# The strain along [110] under uniaxial stress needed for a chosen volume per atom in SnO2 (I4_1/amd)

Target: a volume per atom of 13.731 Å³ for SnO2 (I4_1/amd), with a tolerance of 0.004 Å³. We vary the strain along [110] under uniaxial stress and calculate each case with PBEsol in VASP 6.6.1. Only -3, -2, -1 and 0 % are possible settings for a run here.

The first calculation is at 0 %, and it gives 13.787 Å³.

So far the result is too high. The physics helps here: stretching a crystal usually gives it more volume. Following that, we run -1 % and obtain 13.758 Å³.

From the last two runs, a straight line gives about -1.9 %. Closest available is -2 %, which gives 13.730 Å³.

That is inside the tolerance. No further runs are needed.